## Finding the biaxial strain in the (001) plane at which TaNb3VN5 (Cm) has a desired volume per atom

Using VASP 6.6.1 with PBEsol, we searched for the biaxial strain in the (001) plane that brought the volume per atom of TaNb3VN5 (Cm) to 10.09 Å³, within a tolerance of 0.03 Å³. Only the settings -2, -1, 0, +1 and +2 % were available for the calculations.

The starting point was 0 %, with a result of 10.24 Å³.

The result was too high, so the next setting was taken on the side indicated by the relation that stretching a crystal usually gives it more volume. -2 % was then calculated, giving 9.95 Å³.

A linear estimate based on the last two runs gave about -1.0 %, and the next calculation was made at the nearest setting, -1 %. It gave 10.09 Å³.

The target of 10.09 Å³ was thus met within the tolerance, and no further runs were made.